**Screening crystals that contain bismuth by band gap**

We have 15 crystals that contain bismuth. We want one whose band gap is 3.92 eV, give or take 0.10 eV. Candidates are calculated one by one with PBE0@PBE in GPAW. Structural relaxation was done first, with PBEsol, not with the method used for the values here.

The mean atomic mass is already known for every candidate. It is listed below.

```
candidate	structure	mean atomic mass (u)
NbBiO4	Pnna	60.98
TaNbBi2O8	Pm	68.32
AlB2BiO6	C2	35.36
Bi2O3	Fdd2	93.19
Al2BiSb	P-4m2	96.18
LiBiO3	R-3	52.78
SrMg2Bi2	P-3m1	110.84
Li2BiSbO6	R3	44.06
Bi2SO2	I4/mmm	96.40
Li7BiO6	R3	25.25
AlBiO4	I-4	49.99
Ba2TaBiO6	C2/m	76.06
LaAl2BiO6	Fm-3m	49.78
GaBiS3	R3c	74.98
NbZn2BiN4	Pm	61.08
```

For crystals that contain bismuth, earlier results link mean atomic mass and band gap. Where the mean atomic mass is higher, the band gap is mostly smaller. That steers the search.

We begin with LiBiO3. It gives 3.31 eV. The value falls short. We choose Li2BiSbO6 next, since its mean atomic mass, 44.06 u, is lower. It gives 3.96 eV. That is the crystal we wanted. It took two runs.